# Screening of crystals of the Cu3Au type for a target Fermi velocity

Which of 10 crystals of the Cu3Au type has a Fermi velocity of 2.47 ×10⁵ m/s, within 0.30 ×10⁵ m/s, is examined here with PBE in GPAW, the Fermi velocity being calculated for one candidate at a time. Prior to these calculations, the structures were relaxed with PBEsol.

For all candidates the mean atomic mass is available beforehand, as given below.

```
candidate  mean atomic mass (u)
CoCu3                     62.39
Ni3Si                     51.04
MgPd3                     85.89
AuSn3                    138.28
ZnPt3                    162.66
ScPt3                    157.55
MnPt3                    160.04
Cd3Au                    133.55
Ni3Pt                     92.79
Ag3Au                    130.15
```

In earlier results for crystals of the Cu3Au type, crystals with a higher mean atomic mass were mostly found to have a higher Fermi velocity, and this was taken into account in choosing the next candidate.

1. For MgPd3, the first crystal calculated, the Fermi velocity comes out as 3.59 ×10⁵ m/s.
2. The result lies above the target. Accordingly, CoCu3, whose mean atomic mass of 62.39 u is lower, is calculated next and gives 2.31 ×10⁵ m/s.

The target of 2.47 ×10⁵ m/s is reached within the tolerance, and the search was completed after two runs with this crystal.